## Selecting one of the crystals of space group P4/mmm by its formation energy

To find a formation energy of -0.72 eV/atom, within 0.10 eV/atom, among 9 crystals of space group P4/mmm, I ran MS2 calculations in GPAW for one candidate after another. Listed here is the mean nearest-neighbour distance of each candidate, as obtained in earlier calculations.

```
candidate  mean nearest-neighbour distance (Å)
FePt                                      2.67
YHF2                                      2.15
FeNi                                      2.50
MgZnSe2                                   2.69
SbHF2                                     2.11
ScInN2                                    2.28
GaHF2                                     1.81
ScHF2                                     1.98
TaIr                                      2.78
```

The choice of the next candidate is guided by earlier results for crystals of space group P4/mmm, in which a larger mean nearest-neighbour distance mostly coincided with a higher formation energy. For the first candidate, YHF2, the formation energy comes out as -2.82 eV/atom. That is too low, so the next candidate should have a larger mean nearest-neighbour distance: TaIr, at 2.78 Å. It gave -0.58 eV/atom. Draw a straight line through the last two points. It reaches the target at a mean nearest-neighbour distance of roughly 2.74 Å. MgZnSe2, at 2.69 Å, is the closest match left. It gives -0.85 eV/atom. I have to report that the search did not turn up the crystal. From the data collected so far, and following the selection rule, its mean nearest-neighbour distance ought to lie between 2.69 Å and 2.78 Å. No candidate that has not yet been tried sits in that window. For reference, the closest result was -0.85 eV/atom for MgZnSe2.